Among 10 crystals of space group Ama2, I looked for one with a minimum direct gap of 0.670 eV, within 0.100 eV. I calculated the minimum direct gap with r2SCAN in GPAW 26.7.0, one candidate at a time.

The table below lists the formation energy of each candidate, taken from earlier calculations.

\begin{tabular}{lr}
\hline
candidate & formation energy (eV/atom) \\
\hline
LiHS & -0.880 \\
CdCu2SiTe4 & -0.212 \\
Ga2HgS4 & -0.645 \\
SiO2 & -2.927 \\
Ag2GePbTe4 & -0.166 \\
Ag2GePbSe4 & -0.347 \\
Ag2GePbS4 & -0.422 \\
ZnAg2SnS4 & -0.484 \\
SiGe & 0.017 \\
BaMgTe2O7 & -2.006 \\
\hline
\end{tabular}

Among crystals of space group Ama2, the earlier calculations mostly pair a higher formation energy with a smaller minimum direct gap. I applied this rule only to crystals of space group Ama2 when choosing the next candidate.

I started with LiHS, whose minimum direct gap came out as 3.937 eV.

The value lies above the target, so I went on to Ag2GePbTe4, whose formation energy is higher (-0.166 eV/atom). It gave 0.847 eV.

That is too high, so I moved to a crystal with a higher formation energy: SiGe, at 0.017 eV/atom. It gave 0.682 eV.

That is the crystal I was looking for: SiGe, with 0.682 eV, found in three runs.